### The volume per atom of Ta2O5 (Pmmn) as a function of pressure

This brief looks for the pressure at which Ta2O5 (Pmmn) has a volume per atom of 13.579 Å³, to within 0.060 Å³. The calculations use PBE and are run with VASP 6.6.1. For reference, the available settings are 0, 3, 6 and 12 GPa, and no others.

Starting at 0 GPa, the calculation gives 14.169 Å³. The current value is too high. From physics, pressure lowers the volume per atom, so the search steps to 6 GPa. This gives 13.780 Å³. A straight line through the last two runs reaches the target at about 9.1 GPa. The nearest available setting is 12 GPa, which gives 13.458 Å³. The search stops here with no setting found. The target of 13.579 Å³ falls between the results for the neighbouring settings 6 GPa and 12 GPa, but both miss the tolerance. The closest result is 13.458 Å³, for 12 GPa. Between them, a straight line reaches the target at about 9.7 GPa.